# Matching a target formation energy within a set of crystals of space group Pmn2_1

Our target is a formation energy of -1.895 eV/atom, within 0.050 eV/atom, among 12 crystals of space group Pmn2_1. Candidates are calculated one at a time with PBEsol in VASP.

Earlier calculations give the mean nearest-neighbour distance for every candidate, as summarised in the following table.

```json
[
  {"candidate": "ZrRuSi2", "mean nearest-neighbour distance (Å)": 2.517},
  {"candidate": "Li3SbO4", "mean nearest-neighbour distance (Å)": 1.921},
  {"candidate": "FeCo2WP2", "mean nearest-neighbour distance (Å)": 2.219},
  {"candidate": "GaHO2", "mean nearest-neighbour distance (Å)": 1.380},
  {"candidate": "PdIrSi2", "mean nearest-neighbour distance (Å)": 2.396},
  {"candidate": "CoSbS", "mean nearest-neighbour distance (Å)": 2.313},
  {"candidate": "MgCoO2", "mean nearest-neighbour distance (Å)": 1.928},
  {"candidate": "NiPdSn2", "mean nearest-neighbour distance (Å)": 2.587},
  {"candidate": "CoPdGe2", "mean nearest-neighbour distance (Å)": 2.382},
  {"candidate": "IrRuSiGe", "mean nearest-neighbour distance (Å)": 2.454},
  {"candidate": "Zr2AlP", "mean nearest-neighbour distance (Å)": 2.580},
  {"candidate": "Al2SbAs", "mean nearest-neighbour distance (Å)": 2.510}
]
```

Among crystals of space group Pmn2_1, a larger mean nearest-neighbour distance has mostly gone together with a higher formation energy in earlier results. This trend guides which candidate we try next.

Calculating CoPdGe2 first, we find a formation energy of -0.356 eV/atom.

The result exceeds the target, which points to a smaller mean nearest-neighbour distance. We therefore take Li3SbO4 (1.921 Å) and obtain -1.873 eV/atom.

This is close enough to -1.895 eV/atom to satisfy the tolerance, and we take this crystal as the result.